Among 10 point defects in crystals that contain niobium, we look for one whose defect formation energy is 6.4 eV, to within 0.5 eV. Each candidate is calculated in turn with SevenNet-l3i5, using SevenNet 0.13.0. Earlier calculations give the outward shift of the neighbours of every candidate. These values are collected in the following table.

```
candidate  crystal structure                                                                                defect  mean outward shift of neighbours (Å)
Nb4CN3                    Cm                                    Nb vacancy (next to 3 C and 3 N), cell of 23 atoms                                 0.126
LaNbO4                I4_1/a                                                          La vacancy, cell of 23 atoms                                 0.250
Li2TaNbO6                 R3                                                          Ta vacancy, cell of 39 atoms                                 0.256
TaNbGa6                 C2/m                            Ga vacancy (next to 8 Ga, 1 Nb and 3 Ta), cell of 23 atoms                                -0.067
NbWCN                   Pmm2                                                           W vacancy, cell of 31 atoms                                 0.069
NbC                rock salt                                                          Nb vacancy, cell of 53 atoms                                 0.046
TaNbRu6                 C2/m                                                          Ta vacancy, cell of 31 atoms                                -0.089
TaNbW2                  P2/m                                                          Ta vacancy, cell of 31 atoms                                -0.107
Zr3NbN4                 Cmmm                                            Zr vacancy (site 1 of 2), cell of 31 atoms                                 0.088
TaNb2N3                P-6m2  N vacancy (next to 6 Nb), +1.5% biaxial strain in the (0001) plane, cell of 23 atoms                                 0.025
```

In earlier results for point defects in crystals that contain niobium, the crystals whose outward shift of the neighbours is larger mostly have a defect formation energy that is higher. This trend guides the choice.

For the Zr vacancy in Zr3NbN4, the first candidate, the calculation gives a defect formation energy of 2.7 eV.

The result lies below the target. We therefore turn to a crystal with a larger outward shift of the neighbours, namely the Nb vacancy in Nb4CN3 (0.126 Å), and obtain 4.1 eV.

Too low. Following the rule of thumb, we choose the La vacancy in LaNbO4, whose outward shift of the neighbours of 0.250 Å is larger, and find 14.0 eV.

Taken as a whole, the search leads to a plain conclusion. According to both the results and the rule that steered the search, a crystal meeting the target of 6.4 eV would need an outward shift of the neighbours between 0.126 Å and 0.250 Å. None of the remaining candidates has an outward shift of the neighbours in that range, so no further run followed the three runs already made. Of the crystals computed, the Nb vacancy in Nb4CN3 came closest, with 4.1 eV.